I have 13 crystals that contain tin to choose from, and I want one with a mean nearest-neighbour distance of 2.68 Å within 0.03 Å. I compute the mean nearest-neighbour distance for one candidate at a time, with PBEsol in the unnamed plane-wave code. The mean atomic mass of each candidate is already known and is listed below.

```
candidate    structure  mean atomic mass (u)
CaCu2SnSe3S         Cm                    69
AuSn2             Pbca                   145
NiCuSn8           C222                   107
ZnSi2SnO7           C2                    32
SnN          rock salt                    66
Zr2SnO6             C2                    44
Ge4Sn5C           Imm2                    90
NbSiSnC             Cm                    63
Si3Ge5SnPb          P1                    77
ZnAu2SnS4        I-42m                    88
In2CdSnO6        P-6m2                    56
Ge2SnC3             Cm                    50
Zr2AuRhSn2         R3m                   120
```

Earlier results for crystals that contain tin indicate that the mean nearest-neighbour distance tends to be larger when the mean atomic mass is higher, so I chose candidates with this in mind.

First I calculated Zr2SnO6, and the mean nearest-neighbour distance is 1.94 Å.

Since the result is too low, I moved to Zr2AuRhSn2, whose mean atomic mass is higher at 120 u. The result is 2.69 Å.

This is the crystal I was looking for, so the search ends after two runs.